Screening of crystals that contain selenium by effective electron mass

To find an effective electron mass of 1.47 mₑ within 0.05 mₑ among 10 crystals that contain selenium, the candidates are calculated one by one with rVV10 in the unnamed code. For each candidate, the band gap is known from earlier calculations and is given below.

| candidate | structure | band gap (eV) |
|---|---|---|
| ScGeSnSbSe3S2 | P3m1 | 0.695 |
| AlGa2In3Se3S3 | Cm | 0.370 |
| MgAsSe3 | R-3 | 1.093 |
| SnPbSeS | Pmn2_1 | 0.380 |
| W2Te3Se | P-3m1 | 0.470 |
| H4SeCN2 | Pnma | 2.741 |
| Th2Se3S3 | Pm | 1.347 |
| PdPtSe4O10 | P-1 | 0.661 |
| Sn4Te2SeS | Pm | 0.574 |
| Bi4Te2SeS3 | Pm | 0.772 |

Within crystals that contain selenium, earlier results link a larger band gap to a larger effective electron mass in most cases. The candidates are chosen accordingly.

First, ScGeSnSbSe3S2 is calculated, giving an effective electron mass of 0.57 mₑ.

Too low a value calls for a larger band gap, so Th2Se3S3 (1.347 eV) follows. It gives 0.52 mₑ.

The calculation for Th2Se3S3 did not bring the result closer to the target, which shows that factors other than the band gap play a part. The search goes on. Because the result is too low, H4SeCN2 is calculated next. Its band gap of 2.741 eV is larger, and it yields 1.50 mₑ.

This crystal fulfils the condition, which concludes the search.